**Which pressure yields the wanted density in Si5Ge (P3m1)**

Which pressure gives Si5Ge (P3m1) a density of 2.87 g/cm³? A deviation of up to 0.01 g/cm³ is accepted. The density is calculated with PBEsol in GPAW 26.7.0. Calculations can be done for 0, 1, 2 and 3 GPa and for no other setting.

Start at 2 GPa. This gives 2.93 g/cm³. So far the result is too high. We know that pressure raises the density. That points to 0 GPa, which gives 2.87 g/cm³. That is within the tolerance, so no further run is needed. Total: two runs.